Among 11 crystals that contain zirconium, the aim is one with a minimum direct gap of 0.88 eV, give or take 0.07 eV. The minimum direct gap is calculated with PBE in CP2K for one candidate after another. The structures themselves come from an earlier relaxation with PBE+D3(BJ).

For every candidate, the mean atomic mass is known in advance, as follows.

```
candidate         mean atomic mass (u)
ZrHfP2Cl2 (Pm)                    67.1
ZrHfCl8 (P2)                      55.3
ZrHf2S6 (P-3m1)                   71.2
Zr2SeS3 (P3m1)                    59.6
ZrHfSi2O8 (C2/m)                  37.8
ZrHf3S8 (C2/m)                    73.6
ZrTiO4 (P-3m1)                    33.8
CaZrI2O2 (P4mm)                   69.5
ZrHfS4 (P2/m)                     66.3
ZrS2 (P6_3mc)                     51.8
ZrHf2SeS5 (Cm)                    76.4
```

Previous results offer a hint for crystals that contain zirconium: where the mean atomic mass is higher, the minimum direct gap is mostly smaller.

First up is CaZrI2O2, with a result of 2.36 eV.

Since the value is above the target, ZrHf2SeS5 follows, its mean atomic mass of 76.4 u being higher. It returns 0.93 eV.

That matches the target of 0.88 eV, so this crystal is the one sought.